To find the biaxial strain in the (110) plane at which AlCuS2 (I-42d) has a mean nearest-neighbour distance of 2.2589 Å (within 0.0020 Å), I did a series of r2SCAN runs with the unnamed plane-wave code. The set-up only allows runs at -3, -1.5, 0, +1.5 and +3 %, so I can't check any intermediate values.

Starting at 0 %, I obtained 2.2743 Å.
Because stretching a crystal usually moves its atoms apart, a value that is too high tells you which side of the range to search. I therefore went to -1.5 % and got 2.2578 Å.
That falls within the tolerance, so no further runs were needed.
Interpolating between the runs, exactly 2.2589 Å would be reached at about -1.40 %.